### ZnGeP2 (I-42d): solving for the share of P replaced by Sb at a wanted volume per atom

Question: at what share of P replaced by Sb does the volume per atom of ZnGeP2 (I-42d) reach 26.08 Å³, within 0.40 Å³? I answered this with r2SCAN calculations in the unnamed plane-wave code. There are no runs outside 0, 25, 50, 75 and 100 %, so intermediate settings cannot be checked.

I began at 50 % and got 23.93 Å³. Below the target, and one run cannot tell which way to move. At 100 %: 28.46 Å³. A straight-line estimate through the last two runs gives about 74 %. Running the nearest setting, 75 %, yields 26.06 Å³. The target was 26.08 Å³, and this result is within the tolerance, which ends the search.